### The effective electron mass of crystals of four elements: a screening study

Calculations with r2SCAN in the unnamed code are made one candidate at a time to find which of 12 crystals of four elements has an effective electron mass of 0.124 mₑ, within 0.030 mₑ. The calculations used structures previously relaxed with PBE.

The table lists the minimum direct gap of the candidates, as obtained in earlier calculations.

```json
[
  {"candidate": "SrSc4PbO8", "structure": "Amm2", "minimum direct gap (eV)": 3.2},
  {"candidate": "BaCdSeO", "structure": "Pm", "minimum direct gap (eV)": 0.7},
  {"candidate": "Al2Ga3InN6", "structure": "Cm", "minimum direct gap (eV)": 2.1},
  {"candidate": "LaYAl2O6", "structure": "P4/mmm", "minimum direct gap (eV)": 4.0},
  {"candidate": "LuYAl2O6", "structure": "P4/mmm", "minimum direct gap (eV)": 4.2},
  {"candidate": "AlGa2In3N6", "structure": "Cm", "minimum direct gap (eV)": 0.9},
  {"candidate": "SrCaTi2O6", "structure": "Pmm2", "minimum direct gap (eV)": 2.8},
  {"candidate": "ZnAl6SiN8", "structure": "Pm", "minimum direct gap (eV)": 4.4},
  {"candidate": "In4SiGe3O14", "structure": "R-3m", "minimum direct gap (eV)": 1.7},
  {"candidate": "YScAl2O6", "structure": "P4/mmm", "minimum direct gap (eV)": 2.9},
  {"candidate": "GeSn2Te2Se", "structure": "P3m1", "minimum direct gap (eV)": 0.5},
  {"candidate": "AlGa2In3P6", "structure": "Cm", "minimum direct gap (eV)": 1.2}
]
```

Earlier results for crystals of four elements show that a larger minimum direct gap mostly comes with a larger effective electron mass. This trend guides the choice of candidates.

The search starts with Al2Ga3InN6, which gives 0.201 mₑ. Since the value exceeds the target, a crystal with a smaller minimum direct gap is chosen next. This is In4SiGe3O14, at 1.7 eV, which gives 0.219 mₑ. Contrary to expectation, In4SiGe3O14 gave a result further from the target, so the minimum direct gap is not the sole determinant. The search proceeds. Since the value exceeds the target, a crystal with a smaller minimum direct gap is chosen next. This is AlGa2In3P6, at 1.2 eV, which gives 0.134 mₑ. This matches the target within the tolerance, so this crystal is the one sought.